The aim is a volume per atom of 16.289 Å³ for ZrHfTi2Si4 (Pm), within 0.020 Å³, by changing the biaxial strain in the (001) plane. Each setting was calculated with PET-OMat-S, using UPET. One thing to be aware of is that the setting cannot be varied freely. Runs are possible at -1, -0.5, 0, +0.5 and +1 % and at no other values.

At +0.5 %, the starting point, the result is 16.369 Å³. The current result is too high, and stretching a crystal usually gives it more volume. Putting those two together, the next setting to try was 0 %. It gave 16.277 Å³. This is close enough to the target of 16.289 Å³, and the search ends after two runs. Exactly 16.289 Å³ would lie at about +0.065 %, judging by interpolation between the runs.